For KI (zinc blende), the pressure is changed until the minimum direct gap comes to 4.17 eV, within 0.03 eV. Method: PBEsol. Program: the unnamed code. Runs are available only at 0, 0.3, 0.7, 1.5, 3, 5, 7.5 and 10 GPa.

First run: 0 GPa, giving 3.98 eV.

The first run used the setting at the end of the range, and its value was too low. Only settings on one side remain. The next run uses 3 GPa and gives 4.31 eV.

By a straight line through the last two results, the target lies near 1.73 GPa. So the next run is at 1.5 GPa. It gives 4.17 eV.

That is close enough to 4.17 eV. Search done after three runs.